The question: which of 14 crystals of three elements has a minimum direct gap of 4.196 eV, within 0.200 eV? We calculate the minimum direct gap with HSEsol in the unnamed code, one candidate at a time. The geometries come from an earlier relaxation with PBE. We start from the known mean atomic mass of each candidate:

```
candidate  structure  mean atomic mass (u)
BaZrS3      P6_3/mmc                  64.9
HfSn3S8         R-3m                  65.9
Na3CuCl4       P-43m                  34.3
Ga4GeS8         C2/m                  46.8
Na2Si2O5      P4/mmm                  20.2
Na3CuI4        P-43m                  80.0
ZnSiO3          C2/m                  28.3
OsAsP         Pmn2_1                  98.7
Zr3HfS8        I-42m                  59.1
In5As2P3         R3m                  81.7
ZnGeO3          C2/m                  37.2
TiSn3O8         Immm                  44.3
ScBiO3           R3c                  60.4
Na4LiF5       I4/mmm                  19.4
```

For crystals of three elements, earlier results suggest a simple rule: a higher mean atomic mass mostly means a smaller minimum direct gap. We follow it here.

Starting with HfSn3S8, we get 1.573 eV. Below the target, so we choose Na3CuCl4, whose mean atomic mass of 34.3 u is lower, and obtain 3.553 eV. A linear estimate from the last two results points to a mean atomic mass of roughly 24.0 u. The closest remaining candidate is Na2Si2O5, at 20.2 u, which gives 4.283 eV. Close enough to 4.196 eV. This crystal is the one we were after.